Finding the thickness of a film with (001) faces that gives SrS (rock salt) the wanted minimum direct gap

To find out which thickness of a film with (001) faces brought the minimum direct gap of SrS (rock salt) to 2.846 eV (within 0.006 eV), I did a series of calculations in CP2K 2026.2 with PBE+D3(BJ). The set of settings open to calculation was 9, 12, 14.9 and 17.9 Å, and nothing else.

My first run was at 17.9 Å. It gave 2.826 eV. The result from the first run, made at an end setting, was too low. Because no setting existed past that end, the search could only continue in one direction, and 12 Å gave 2.885 eV. The target was bracketed by the runs at 12 Å and 17.9 Å. A run at 14.9 Å, between those, gave 2.847 eV. That matched the target of 2.846 eV within the tolerance, so I stopped.